The mean nearest-neighbour distance of HfTi2CN2 (P3m1) should come to 2.191 Å, within 0.001 Å. Runs with SevenNet-l3i5 in SevenNet search for the biaxial strain in the (0001) plane that gives it. The only available settings are -1, 0, +1 and +2 %.

At 0 %, the first run gives 2.171 Å. Stretching a crystal usually moves its atoms apart. With the current value too low, the next setting is +1 %, which yields 2.181 Å. A straight line through the two latest runs hits the target at about +2.0 %. At +2 %, the nearest available setting, the result is 2.191 Å. That meets the target: at +2 %, the result is 2.191 Å, after three runs.